Target: band gap of 0.250 eV for Ga3B3AsN5 (Cm), within 0.008 eV. Setting to vary: strain along [100] under uniaxial stress. Calculations with PBE in CP2K 2026.2. Settings are limited to 0, +0.8, +1.6 and +2.4 %. Other values cannot be run.

Run 1, at 0 %, gives 0.417 eV.

The first run used the setting at one end of the range. Its value was too high. Only settings on one side are left, so +0.8 % is next. It gives 0.367 eV.

A line through the last two points hits the target near +2.67 %. Closest option is +2.4 %. Got 0.255 eV.

This is within the tolerance of the target. The search ends.